The aim of this numerical experiment is to find the pressure at which the mean nearest-neighbour distance of Zn2GeSbP (P4mm) reaches 2.6409 Å, within 0.0020 Å, using MACE-MPA-0 calculations in MACE. Runs are available at 0, 1.5, 3 and 6 GPa and at no other setting.

At 0 GPa, the starting point of the search, the result is 2.6602 Å. As the current result is too high and pressure usually brings the atoms closer together, the search continues on the side this indicates, with 3 GPa. That run gives 2.6370 Å. With the target between the outcomes at 0 GPa and 3 GPa, the search moves to 1.5 GPa, a setting between the two, where the result is 2.6471 Å. The search ends without a setting that satisfies the tolerance. Settings 1.5 GPa and 3 GPa are neighbours and their results enclose the target of 2.6409 Å, yet both miss it by more than allowed. Interpolating linearly between them places the target near 2.4 GPa, while the closest actual result, 2.6370 Å, belongs to 3 GPa.